## Finding the biaxial strain in the (10-10) plane at which YZnGaO4 (R3m) has the wanted mean nearest-neighbour distance

For YZnGaO4 (R3m), the task is to tune the biaxial strain in the (10-10) plane until the mean nearest-neighbour distance is 1.995 Å, within 0.001 Å. Each setting is calculated with PBEsol in VASP 6.6.1. Only the settings -1.6, -0.8, 0, +0.8 and +1.6 % are available for runs.

The first run, at 0 %, gives 1.983 Å. Our current value was too low. Physics helps here: stretching a crystal usually moves its atoms apart. That fixes the side of the next setting, +0.8 %, and the run there gave 1.989 Å. A straight line through the last two runs reaches the target at about +1.60 %. The nearest setting available is +1.6 %, and it gives 1.995 Å. This lies close enough to the target value of 1.995 Å, so no further runs are needed.